**Screening crystals of space group R3m by maximum zone-centre phonon frequency without LO shift**

The question here is which of 11 crystals of space group R3m has a maximum zone-centre phonon frequency without LO shift of 385 cm⁻¹, within 10 cm⁻¹. We calculate the maximum zone-centre phonon frequency without LO shift one candidate at a time, with PBEsol+D3(BJ) in SIESTA. The table below lists the bulk modulus of each candidate, taken from earlier calculations.

<table>
<tr><th>candidate</th><th>bulk modulus (GPa)</th></tr>
<tr><td>GaInSe2</td><td>36.49</td></tr>
<tr><td>Al2SeS</td><td>38.19</td></tr>
<tr><td>AlGaPN</td><td>114.85</td></tr>
<tr><td>MgGeN2</td><td>138.43</td></tr>
<tr><td>MgHg3Se2S2</td><td>59.90</td></tr>
<tr><td>Al2SbAs</td><td>64.43</td></tr>
<tr><td>In2SeS</td><td>35.84</td></tr>
<tr><td>AlHgAsSe</td><td>66.94</td></tr>
<tr><td>Mg4CdTeS4</td><td>54.08</td></tr>
<tr><td>ZnAlAsSe</td><td>69.75</td></tr>
<tr><td>MgCd3Se2S2</td><td>60.06</td></tr>
</table>

For crystals of space group R3m, earlier calculations suggest that bulk modulus and maximum zone-centre phonon frequency without LO shift tend to rise together. The choice of the next candidate follows this trend.

For AlGaPN, the first candidate, we get 544 cm⁻¹. Above target. Going to a lower bulk modulus, we calculate ZnAlAsSe (69.75 GPa) and get 385 cm⁻¹. The result lies within the tolerance, which makes this crystal the answer.